Among 8 crystals of space group Fmm2, I looked for one with a mean nearest-neighbour distance of 1.51 Å (within 0.03 Å), calculating candidates one by one with PBE+D3 in CP2K 2026.2. Each candidate's mean atomic mass, which was available beforehand, is given below.

```
candidate,mean atomic mass (u)
InB6P7,28
Li2Ag2Sn2Sb3As,91
Cu3AsP2Cl2,50
InB6Sb7,74
Cu3SbP2Cl2,56
InB6N7,20
Li2Ag2Sn2SbAs3,81
Cu3BiP2Cl2,67
```

For crystals of space group Fmm2, previous results indicate that the mean atomic mass and the mean nearest-neighbour distance tend to rise together: where the mean atomic mass is higher, the mean nearest-neighbour distance is mostly larger as well. This informs the order of candidates. For the first candidate, InB6Sb7, the mean nearest-neighbour distance comes out as 2.20 Å. The value is too high. Moving to a lower mean atomic mass, the next candidate was InB6P7, with 28 u, and it gave 1.89 Å. That is too high, so the next candidate should have a lower mean atomic mass: InB6N7, at 20 u. It gave 1.49 Å. The result agrees with 1.51 Å, which identifies this crystal as the one sought.